## On the biaxial strain in the (001) plane required for a given Fermi velocity of PtRu3 (Imm2)

At what biaxial strain in the (001) plane does the Fermi velocity of PtRu3 (Imm2) reach 3.83 ×10⁵ m/s, to within 0.01 ×10⁵ m/s? This question is addressed here by calculations with r2SCAN in VASP. The set of settings at which calculations were possible is limited to 0, +0.75, +1.5 and +2.25 %.

At 0 %, the initial run yields 4.01 ×10⁵ m/s. A value that is too high at an extreme setting leaves only one direction open. Accordingly, +1.5 % was examined next, and it gave 3.90 ×10⁵ m/s. The last two results, joined by a straight line, indicate a setting of about +2.45 %. The next run uses the closest available value, +2.25 %, and gives 3.83 ×10⁵ m/s. Since this agrees with the target of 3.83 ×10⁵ m/s to within the tolerance, the search concludes after three runs.